We want to find which of 9 crystals of space group Pm-3n has a bulk modulus of 172 GPa, within 4 GPa. We calculate the bulk modulus for one candidate at a time with PBE in the unnamed code. The following table shows the mean nearest-neighbour distance of the candidates, which earlier calculations provide.

\begin{tabular}{lr}
\hline
candidate & mean nearest-neighbour distance (Å) \\
\hline
Mo3Ge & 2.5517 \\
Ni3HgO4 & 2.0131 \\
Cr3Si & 2.3229 \\
MgNi3O4 & 1.9411 \\
Mo3Si & 2.5256 \\
Nb3Si & 2.6316 \\
Nb3Bi & 2.7656 \\
Hf3Ge & 2.8033 \\
ZnNi3O4 & 1.9467 \\
\hline
\end{tabular}

Earlier results for crystals of space group Pm-3n show that those with a larger mean nearest-neighbour distance mostly have a lower bulk modulus. I use this to guide the choice.

The search opens with Mo3Ge, which gives 237 GPa. To bring the result down, we look for a crystal with a larger mean nearest-neighbour distance. Hf3Ge, at 2.8033 Å, gives 113 GPa. We fit a straight line to the last two results and obtain a mean nearest-neighbour distance of about 2.6836 Å for the target. The closest remaining candidate, Nb3Si with 2.6316 Å, gives 182 GPa. This is above the target, so we pick a crystal with a larger mean nearest-neighbour distance next: Nb3Bi, with a mean nearest-neighbour distance of 2.7656 Å. It gives 158 GPa. For the target of 172 GPa, the rule and the results so far narrow the mean nearest-neighbour distance to the range between 2.6316 Å and 2.7656 Å. None of the remaining candidates lies in that range, so the search finds no crystal. Nb3Si's value of 182 GPa is the closest I obtain.